**Protocol: the pressure needed for a target volume per atom of Ba2HgB2O6 (R-3m)**

The question is at which pressure the volume per atom of Ba2HgB2O6 (R-3m) reaches 14.279 Å³, within 0.060 Å³. I answer it with MACE-MPA-0 calculations in MACE. The set of settings I can compute is fixed to 0, 2.5, 5 and 7.5 GPa, and no other setting can be checked.

The first run, at 7.5 GPa, gives 13.539 Å³.

The last run left the value too low. Given that pressure lowers the volume per atom, the next setting should be 2.5 GPa. With it I get 14.258 Å³.

That meets the target of 14.279 Å³ within the tolerance, and the search ends after two runs.